**Co2Ni2PdPt (P3m1): the strain along [0001] under uniaxial stress required for a prescribed uniaxial stress**

We sought the strain along [0001] under uniaxial stress at which the uniaxial stress of Co2Ni2PdPt (P3m1) reaches -1.8 GPa, within 0.3 GPa, using EAM calculations in LAMMPS 22 Jul 2025. Runs can be carried out only at -1.6, -0.8, +0.8 and +1.6 %, with no intermediate settings.

We began at +0.8 %, which yields 1.6 GPa.

It is known that more stretching needs more tensile stress. As the value reached so far is too high, the search moves to the side this points to, where -1.6 % gives -3.4 GPa.

According to a linear estimate from the last two runs, the target is reached at about -0.83 %. At -0.8 %, the closest available setting, we find -1.7 GPa.

This value is within the tolerance, so the search ends after three runs.